## On the strain along [110] under uniaxial stress required for a chosen minimum direct gap in SiC (zinc blende)

The task is to determine the strain along [110] under uniaxial stress that brings the minimum direct gap of SiC (zinc blende) to 4.88 eV ± 0.01 eV, by calculations with rSCAN in VASP. Only the settings 0, +0.8, +1.6 and +2.4 % can be computed.

At 0 %, the starting point, the result is 5.09 eV. A value too high at the extreme setting leaves settings on one side only. Of these, +1.6 % comes next. Its result is 4.95 eV. By a linear estimate from the two most recent runs, the target lies at about +2.40 %. At +2.4 %, the nearest available setting, the result is 4.87 eV. With the target at 4.88 eV, the result falls within the tolerance. The search therefore stops.